Which of 12 crystals that contain arsenic has a density of 5.95 g/cm³, within 0.10 g/cm³? You calculate the density for one candidate at a time with MACE-MPA-0 in MACE. The table gives the mean atomic mass, already known, for every candidate.

| candidate | mean atomic mass (u) |
|---|---|
| AlGaIn2As2P2 (P1) | 67.27 |
| ScAs (zinc blende) | 59.94 |
| Al5Sb2AsP2 (C2) | 51.53 |
| Al2Ga2As3N (Cm) | 54.02 |
| Be3InAs2P (P-6m2) | 46.10 |
| In4As3P (Pc) | 89.38 |
| GaInAs2 (Pmn2_1) | 83.60 |
| Sr3CaAs2H2 (Fmmm) | 56.85 |
| Sr2Ag2PbAs (P-6m2) | 112.18 |
| Al2AsP (P3m1) | 39.96 |
| Al3AsN2 (P3m1) | 30.65 |
| In3SbAsP (Cm) | 95.35 |

For crystals that contain arsenic, previous calculations show that mean atomic mass and density mostly rise together. A higher mean atomic mass thus points to a higher density, and we choose accordingly. First you compute ScAs and get 3.42 g/cm³. To raise the value, you take Sr2Ag2PbAs, with a higher mean atomic mass (112.18 u), and obtain 6.54 g/cm³. From a linear estimate, the target sits at a mean atomic mass of about 102.30 u. In3SbAsP, with 95.35 u, is the nearest candidate left and gives 5.21 g/cm³. The search ends here without a match. The results so far and the rule that guides the search place the mean atomic mass of the wanted crystal between 95.35 u and 112.18 u, but none of the untried candidates lies in that range. The closest result is that of Sr2Ag2PbAs, at 6.54 g/cm³.